# Tuning the minimum direct gap of SiO2 (rutile) by strain along [100] under uniaxial stress

At what strain along [100] under uniaxial stress does SiO2 (rutile) have a minimum direct gap of 8.304 eV, to within 0.006 eV? I find out with calculations in GPAW, using GLLB-SC. The structures used here had been relaxed beforehand with PBE, not with the method of the calculations themselves. Calculations can be done at -1, -0.5, 0, +0.5 and +1 % and at no other settings.

The run at 0 % comes first and gives 8.241 eV.

That is too low, and one run does not show which way to go, so I make a second run at -0.5 %. It gives 8.268 eV.

Drawing a straight line through the two latest results, I expect the target at roughly -1.17 %. The nearest setting I can use is -1 %. It gives 8.302 eV.

This meets the target of 8.304 eV within the tolerance, so no further run is needed.